The aim is to find the pressure at which the change in volume per atom of HfC (rock salt) reaches -5.531 %, within 0.300 %. This is determined by a series of MACE-MPA-0 calculations in MACE. Calculations are available only at the following settings: 5, 10, 15 and 20 GPa.

The first run, at 20 GPa, gives -6.071 %.

The first run lay at the limit of the available settings, and its value is too low. Of the settings left, 15 GPa is taken next. The result is -4.680 %. The search ends without a setting that satisfies the tolerance. Between the neighbouring settings 15 GPa and 20 GPa the result passes the target of -5.531 %, but neither is close enough. The best available is 20 GPa, at -6.071 %. Linear interpolation places the target at about 18.1 GPa.